Exercise: at which biaxial strain in the (001) plane does the density of ZrTiW2C4 (C2/m) reach 10.48 g/cm³, within 0.02 g/cm³? Calculations with PET-OMAD-S in UPET 0.3.1 answer this. We may compute the crystal at 0, +0.8, +1.6 and +2.4 % and at no other setting.

The first run, at +1.6 %, gives 10.55 g/cm³. So far the result is too high, and stretching a crystal usually lowers its density. This points to +2.4 %, which gives 10.44 g/cm³. Between +1.6 % and +2.4 % the result passes 10.48 g/cm³, but no available setting lies within the tolerance. Best: +2.4 %, giving 10.44 g/cm³. A straight line through the two results gives about +2.11 % for 10.48 g/cm³.